## Strain along [100] under uniaxial stress as a route to a target transverse strain in Si2GeSnO8 (Immm)

This search looks for the strain along [100] under uniaxial stress at which the transverse strain of Si2GeSnO8 (Immm) equals 0.380 %, to within 0.070 %. All runs are done with PBEsol in VASP. Only -2, -1, +1 and +2 % are possible as settings for the runs.

The search starts at +2 %. The result is -0.633 %. The current result is too low, and a crystal that is stretched in one direction usually shrinks across it. The search therefore continues with +1 %, which gives -0.320 %.

A straight line through the last two runs reaches the target at about -1.2 %. The nearest available setting is -1 %, which gives 0.335 %. That lies within the tolerance around the target of 0.380 %. The search stops here.